### Which of the crystals of space group C2 has the wanted Debye temperature

We search 11 crystals of space group C2 for a Debye temperature of 331.98 K, within 7.00 K, calculating one candidate at a time with MACE-MPA-0 in MACE.

Each candidate has already had its mean nearest-neighbour distance calculated, and these earlier results are summarised below.

| candidate | mean nearest-neighbour distance (Å) |
|---|---|
| Ti2GeO6 | 1.7870 |
| Al2Ga2In2SbAs5 | 2.5437 |
| GaB6As | 1.8195 |
| SiGeS2O2 | 1.8400 |
| V2MnCdO7 | 1.8257 |
| CdGe2SnO7 | 1.8349 |
| Si2GeO6 | 1.6449 |
| ZrWBi2O8 | 2.0299 |
| LaScSi2O7 | 1.7482 |
| Al2Ag2SO3 | 1.9990 |
| MgZn3Cd2O6 | 2.0364 |

Earlier results for crystals of space group C2 show that those with a larger mean nearest-neighbour distance mostly have a lower Debye temperature, and we use this to guide the choice of the next candidate.

1. The search starts with LaScSi2O7, for which the result is 529.36 K.
2. Since the result is above the target, we turn to a crystal with a larger mean nearest-neighbour distance, namely Al2Ga2In2SbAs5 (2.5437 Å). It gives 262.54 K.
3. The value is too low. A smaller mean nearest-neighbour distance should help, so we take MgZn3Cd2O6, whose mean nearest-neighbour distance is 2.0364 Å, and obtain 334.38 K.

We have therefore found the crystal in question and can stop here.